Which of the films with (001) faces that contain molybdenum has the wanted surface energy

The task was to find a crystal with a surface energy of 3.28 J/m², within 0.10 J/m², among 10 films with (001) faces that contain molybdenum. Calculations used PBEsol in VASP, one crystal after another. Earlier calculations gave the mean nearest-neighbour distance of each candidate. The table lists them.

```
candidate     crystal structure    film  mean nearest-neighbour distance (Å)
Mo2C(001)                  Pbcn  10.4 Å                                 2.07
MoPbO4(001)              I4_1/a   9.0 Å                                 1.90
ReMo2(001)                 Fmmm   6.6 Å                                 2.63
W2MoSi6(001)               C222  13.2 Å                                 2.50
MoO2(001)              P4_2/mnm   6.3 Å                                 1.86
CaMoO4(001)              I4_1/a  11.3 Å                                 1.88
Co2MoB4(001)               Immm  12.4 Å                                 1.92
CrMoSi2(001)               P2_1  14.1 Å                                 2.38
MoSi2(001)               I4/mmm  11.7 Å                                 2.54
AlMoB(001)                 Cmcm   4.6 Å                                 2.13
```

Earlier results for films with (001) faces that contain molybdenum showed a pattern. Those with a larger mean nearest-neighbour distance mostly had a higher surface energy. This guided the choice.

We started with AlMoB(001). It gave 3.01 J/m². The value fell short, so we moved to a larger mean nearest-neighbour distance. CrMoSi2(001), at 2.38 Å, gave 2.50 J/m². CrMoSi2(001) moved the result away from the target, contrary to the rule. Other things besides mean nearest-neighbour distance mattered. The search went on. To bring the value up, the next choice has a larger mean nearest-neighbour distance: ReMo2(001), at 2.63 Å, giving 3.27 J/m². This crystal met the target of 3.28 J/m². The search ended.